### Screening crystals of space group P4/nmm for a target net spin moment per atom

Which of 8 crystals of space group P4/nmm has a net spin moment per atom of 3.5 μB, within 0.1 μB? The net spin moment per atom is calculated for one candidate at a time with PBEsol+SOC in VASP. The calculations start from structures that had already been relaxed with PBEsol. The table below lists the density of states near the Fermi level of every candidate, taken from earlier calculations.

```
candidate  DOS within 0.2 eV of the Fermi level (states/eV per atom)
RbMnP                                                           0.82
MnAlGe                                                          0.56
RbMnBi                                                          0.71
Gd2BiN                                                          0.22
CsFeSb                                                          1.19
CsVSb                                                           1.11
LaMnPO                                                          0.57
RbMnSb                                                          0.72
```

In earlier results for crystals of space group P4/nmm, density of states near the Fermi level and net spin moment per atom have mostly moved in opposite directions, a higher density of states near the Fermi level going with a smaller net spin moment per atom. This helps decide which candidate to try.

1. For the first candidate, CsFeSb, the result is 0.0 μB.
2. The value falls short of the target. Next is Gd2BiN, which has a lower density of states near the Fermi level (0.22 states/eV per atom), and it gives 3.5 μB.

That matches the target of 3.5 μB, and the search stops with this crystal.